We seek a crystal among 10 crystals of space group P6_3/mmc with a minimum direct gap of 1.427 eV, within 0.100 eV. The minimum direct gap is computed for one candidate at a time. The calculations use optB88-vdW in SIESTA. Each candidate's mean nearest-neighbour distance was calculated before. The values are listed here.

```
candidate,mean nearest-neighbour distance (Å)
WSe2,2.5739
Na3Sb,3.1218
Ba3SbN,2.9125
ScN,2.1506
YAgO2,2.1344
SbF5,1.9067
MoTe2,2.7666
BiF5,2.0247
ScAuO2,2.0925
AsF5,1.7407
```

Earlier results for crystals of space group P6_3/mmc show a pattern. Those with a larger mean nearest-neighbour distance mostly have a smaller minimum direct gap. This guides the choice.

MoTe2 is calculated first. Its minimum direct gap is 0.911 eV. Too low. The next candidate needs a smaller mean nearest-neighbour distance. We take WSe2, at 2.5739 Å. The result is 1.435 eV. This crystal meets the target of 1.427 eV. The search stops here.